# Finding the biaxial strain in its plane that gives GeSn2Se6 (single layer) a target film height

Here we search for the biaxial strain in its plane that brings the film height of GeSn2Se6 (single layer) to 2.97 Å within 0.01 Å, using PBEsol in VASP 6.6.1. Only 0, +1.5, +3 and +6 % can be chosen as settings for a run.

At +3 %, the starting point, the result is 3.05 Å. That is too high, and from a single run we cannot tell which way to go. A second run at 0 % gives 3.11 Å.

Drawing a straight line through the last two points, we expect the target at about +7.0 %. At +6 %, the nearest setting we can use, the result is 2.97 Å. This is close enough to 2.97 Å, so the search is complete after three runs.